Which pressure puts the mean nearest-neighbour distance of Bi2SbS3 (P-3m1) at 2.855 Å, within 0.001 Å? Calculations with LDA in GPAW settle it. Runs are only available at 0, 0.5, 1, 1.5 and 2 GPa.

The first run, at 0 GPa, gives 2.866 Å. The value is too high, and since pressure usually brings the atoms closer together, the next run uses 0.5 GPa. It gives 2.861 Å. A linear estimate from the last two runs points to about 1.10 GPa, so I ran the nearest setting, 1 GPa: 2.856 Å. That is close enough, so the search stops after three runs.

For reference, here are all the runs in the order they were made.

| pressure (GPa) | mean nearest-neighbour distance (Å) |
|---|---|
| 0 | 2.866 |
| 0.5 | 2.861 |
| 1 | 2.856 |